### Picking a crystal by minimum direct gap from among crystals of space group I-42d

Let's find a crystal among 8 crystals of space group I-42d whose minimum direct gap is 3.153 eV, within 0.100 eV. We run VASP with HSE06 on one candidate at a time. The crystal structures were relaxed beforehand with r2SCAN, and these calculations start from those structures. We don't have to calculate the mean atomic mass. It is already known for all candidates:

\begin{tabular}{lr}
\hline
candidate & mean atomic mass (u) \\
\hline
SnS2 & 61 \\
Mg2TeSe & 64 \\
SnSe2 & 92 \\
InCuSe2 & 84 \\
MgGeN2 & 31 \\
CaLa2S4 & 64 \\
SnO2 & 50 \\
CuBiS2 & 84 \\
\hline
\end{tabular}

For crystals of space group I-42d, earlier results suggest that a higher mean atomic mass mostly goes with a smaller minimum direct gap. That tells us which candidate to try. First up is MgGeN2, with a minimum direct gap of 3.979 eV. Too high. SnO2, whose mean atomic mass is 50 u, is higher in mean atomic mass and gives 4.015 eV. SnO2 doesn't follow the rule of thumb, since its result lies further from the target. So there is more to it than the mean atomic mass. We need to come down, so we try a higher mean atomic mass: Mg2TeSe at 64 u, which gives 3.218 eV. That matches the target of 3.153 eV, and we can stop after three runs.